Which of 9 crystals of space group Pm that contain germanium has a density of 10.0 g/cm³, within 0.2 g/cm³? The density is calculated with r2SCAN in the unnamed plane-wave code, one candidate at a time.

Already available for every candidate is its mean atomic mass:

| candidate | mean atomic mass (u) |
|---|---|
| NiPd2PtGe4 | 94.64 |
| Si4Ge3Sn3PbC5 | 59.60 |
| CoPt3Si2Ge2 | 105.70 |
| TiSi4GeN8 | 24.64 |
| Si3GeSnC3 | 38.95 |
| CoPd3Si2Ge2 | 72.45 |
| CoNi3Si2Ge2 | 54.56 |
| Si3GeSn2Sb8 | 97.74 |
| Si4Ge3SnPb3C5 | 70.66 |

Among crystals of space group Pm that contain germanium, a higher mean atomic mass has mostly gone with a higher density in earlier results, and the search uses this.

Si4Ge3SnPb3C5 comes first and gives 6.5 g/cm³. The value falls short of the target, so the next candidate has a higher mean atomic mass. CoPt3Si2Ge2, at 105.70 u, gives 11.9 g/cm³. From the last two results, a linear estimate puts the target near a mean atomic mass of 93.37 u. The next candidate is therefore NiPd2PtGe4, with 94.64 u. It gives 10.1 g/cm³. Done: NiPd2PtGe4, with 10.1 g/cm³.